Searching crystals of space group P4mm that contain oxygen for a wanted maximum zone-centre phonon frequency without LO shift

The task: among 11 crystals of space group P4mm that contain oxygen, find a crystal with a maximum zone-centre phonon frequency without LO shift of 796.86 cm⁻¹, within 10.00 cm⁻¹. GPAW with PBE calculates one candidate after another. For each candidate, the mean nearest-neighbour distance is already known from earlier calculations:

<table>
<tr><th>candidate</th><th>mean nearest-neighbour distance (Å)</th></tr>
<tr><td>KNbO3</td><td>2.09</td></tr>
<tr><td>ZrTiSn2O6</td><td>2.00</td></tr>
<tr><td>TiSnPb2O6</td><td>2.06</td></tr>
<tr><td>MgTiO3</td><td>1.89</td></tr>
<tr><td>AlCuO2</td><td>1.95</td></tr>
<tr><td>MoTeO6</td><td>1.86</td></tr>
<tr><td>RbNbO3</td><td>2.10</td></tr>
<tr><td>BaTiO3</td><td>2.09</td></tr>
<tr><td>Mg2ZnCdO4</td><td>2.11</td></tr>
<tr><td>ZrSnPb2O6</td><td>2.16</td></tr>
<tr><td>Mg2TiSnO6</td><td>1.93</td></tr>
</table>

The choice follows a trend from earlier results for crystals of space group P4mm that contain oxygen: those with a larger mean nearest-neighbour distance mostly have a lower maximum zone-centre phonon frequency without LO shift.

For Mg2TiSnO6, the first candidate, the calculated maximum zone-centre phonon frequency without LO shift is 821.12 cm⁻¹. A larger mean nearest-neighbour distance should bring the value down, so we try AlCuO2 (1.95 Å) and find 803.08 cm⁻¹. With this result, the search has found the crystal it needs.